**Search of crystals with the rutile structure that contain fluorine for a given lattice parameter a**

Among 12 crystals with the rutile structure that contain fluorine, one with a lattice parameter a of 4.7082 Å, within 0.0300 Å, is sought. Candidates are calculated one at a time with PBEsol in Quantum ESPRESSO.

Known mean atomic mass of the candidates:

```
candidate  mean atomic mass (u)
PdF2                       48.1
MgF2                       20.8
VF2                        29.6
CoF2                       32.3
CdF2                       50.1
NiF2                       32.2
CaF2                       26.0
ZnF2                       34.5
PbF2                       81.7
BeF2                       15.7
SnF2                       52.2
MnF2                       31.0
```

Earlier results for crystals with the rutile structure that contain fluorine show that a higher mean atomic mass mostly goes with a larger lattice parameter a. This guides the choice among the candidates.

The first candidate is PbF2, with a lattice parameter a of 5.5944 Å. The result is too high, so ZnF2 follows, with a lower mean atomic mass of 34.5 u. It yields 4.7107 Å. The result is within the tolerance, and this crystal is the one sought.